We seek the biaxial strain in the (100) plane for which the calculated band gap of GeSn3O8 (Immm) equals 0.81 eV within 0.01 eV. All runs use PBEsol in VASP. Only the settings 0, +0.5, +1 and +1.5 % can be computed.

Starting at 0 %, the calculation gives 0.89 eV. An extreme setting was used first, and the value it produced is above the target. Because no setting lies further out, the search proceeds inward to +1 %, which gives 0.81 eV. The result lies within the tolerance of the target value, and the search stops after two runs.